**The pressure at which Ga3AlN4 (P3m1) reaches a target minimum direct gap**

For Ga3AlN4 (P3m1), we search for the pressure that gives a minimum direct gap of 3.14 eV within 0.03 eV. The calculations use r2SCAN in GPAW 26.7.0. The calculations start from crystal structures relaxed with PBEsol. Calculations are possible at 0, 5, 10 and 20 GPa and at no intermediate or further settings.

The search begins at 0 GPa, where the result is 2.96 eV. A first result below the target at the outermost setting leaves only one direction open. The search therefore turns to 10 GPa and finds 3.32 eV. A straight line through the last two runs reaches the target at about 5.0 GPa. The nearest available setting is 5 GPa, and it gives 3.15 eV. This lies within the tolerance of the target, so the search ends.